**Screening of crystals with the hcp structure by density of states near the Fermi level**

The aim was to find which of 8 crystals with the hcp structure had a density of states near the Fermi level of 0.05 states/eV per atom, within 0.01 states/eV per atom. The density of states near the Fermi level was calculated for one candidate at a time with r2SCAN+D3(BJ) in GPAW.

Values of the volume per atom from earlier calculations are given below for all candidates.

```
candidate  volume per atom (Å³)
Cd                         20.9
Tl                         29.1
In                         25.8
Lu                         28.4
Na                         36.3
Mg                         22.0
Li                         20.2
Be                          7.8
```

The choice was guided by earlier results for crystals with the hcp structure, in which a larger volume per atom mostly went with a higher density of states near the Fermi level.

The calculation for Cd, taken first, gave 0.19 states/eV per atom. Being too high, the result pointed to a smaller volume per atom. Li (20.2 Å³) was calculated next and gave 0.45 states/eV per atom. With Li, the result moved away from the target despite its volume per atom. The rule of thumb did not hold here, and the search went on. Being too high, the result pointed to a smaller volume per atom. Be (7.8 Å³) was calculated next and gave 0.05 states/eV per atom. Its result matched 0.05 states/eV per atom within the tolerance, which made it the crystal looked for.